The question was at which biaxial strain in the (001) plane the density of InAuS3 (Cc) reached 5.70 g/cm³, within 0.02 g/cm³. We answered it with PET-OMAD-S calculations in UPET. We could run the calculations at -1.5, -0.75, 0, +0.75 and +1.5 % and at no other settings.

The search began at 0 %, which gave 5.78 g/cm³. The current value was too high. The next step followed from the fact that stretching a crystal usually lowers its density. We chose +1.5 %. It gave 5.63 g/cm³.

A straight line through the last two runs reached the target at about +0.80 %. The nearest available setting was +0.75 %. It gave 5.71 g/cm³. This lay within the tolerance of the target, so we stopped.